Calculations with mBEEF in VASP are made one candidate at a time, to find which of 13 crystals that contain gallium has a density of 3.563 g/cm³, within 0.200 g/cm³. The table below lists the mean atomic mass of each candidate, known beforehand.

```
candidate         structure  mean atomic mass (u)
GaNi4Ge3              Im-3m                    65
Ga2TeS2              I4_1md                    66
Al2GaSbP2              Imm2                    51
GaAgSnS4                I-4                    61
GaAlP2                I-42d                    40
GaAg2BSe4               I-4                    77
GaAl3As4              P-43m                    56
Ga2GeSe               I-42d                    73
GaAs            zinc blende                    72
GaAlP2                  R3m                    40
LaGaO3     cubic perovskite                    51
GaPt              CsCl type                   132
AgGaS2                I-42d                    60
```

For crystals that contain gallium, earlier calculations suggest that the density is mostly higher when the mean atomic mass is higher. The choice of candidates follows that trend.

Starting with GaAg2BSe4, the calculation gives 5.706 g/cm³. Too high, then. Next is AgGaS2, whose mean atomic mass of 60 u is lower, and it yields 4.596 g/cm³. Since the value is above the target, Al2GaSbP2 follows, its mean atomic mass of 51 u being lower. It returns 3.691 g/cm³. This is the crystal the search was looking for, found after three runs.